C (diamond): ionisation energy as controlled by thickness of a hydrogen-capped film with (111) faces

Using PBE in GPAW, the thickness of a hydrogen-capped film with (111) faces was adjusted from run to run to bring the ionisation energy of C (diamond) to 3.60 eV, within 0.03 eV. The available settings are limited to 4.1, 10.3, 16.5 and 22.7 Å.

The first run, at 22.7 Å, gives 3.41 eV.

An undershoot at the very first run, which used the outermost setting, leaves a single direction open. Moving one step in that direction, to 10.3 Å, gives 3.59 eV. The value is accepted, being within the tolerance, and the search ends.